Calculations with PBEsol in VASP serve to find the pressure that brings the lattice parameter a of VWN2 (Pmm2) to 2.736 Å, to within 0.001 Å. Calculations are available only at 0, 2.5, 5 and 10 GPa, so the answer must be chosen from these settings.

Starting at 0 GPa gives 2.745 Å.

The value so far is too high. Since pressure usually shortens the lattice parameters, the next run uses 2.5 GPa, which gives 2.740 Å.

From a linear estimate based on the last two runs, the target should lie near 4.5 GPa. The run at 5 GPa, the nearest available setting, gives 2.736 Å.

This agrees with the target of 2.736 Å within the tolerance, so the search ends after three runs.